Finding the share of Ca replaced by Sr that gives Ca4Al6O13 (I-43m) a target band gap

For Ca4Al6O13 (I-43m), we search for the share of Ca replaced by Sr that gives a band gap of 3.46 eV within 0.03 eV, using PBEsol in VASP 6.6.1. A run is possible at 0, 25, 50, 75 and 100 %, and at no setting in between or beyond.

We start at 100 % and obtain 3.38 eV. A value that is too low at the outermost setting leaves only one direction open. The search therefore tries 75 % next and obtains 3.47 eV. This lies within the tolerance, so the search stops.